## Search over shear strain between [001] and [110] for the Fermi velocity of Tl (fcc)

Tl (fcc), Fermi velocity. Want 11.50 ×10⁵ m/s, within 0.01 ×10⁵ m/s. Will scan shear strain between [001] and [110]. WC calculations in Quantum ESPRESSO 7.5. Settings are limited to 0, +1.5, +3 and +4.5 %. Other values cannot be run.

First run at +4.5 %: 11.39 ×10⁵ m/s.

Too low at the first run, which sat at the edge of the settings. So we can only go one way. The next run uses +1.5 %. Result: 11.50 ×10⁵ m/s. This is within the tolerance of the target. The search ends.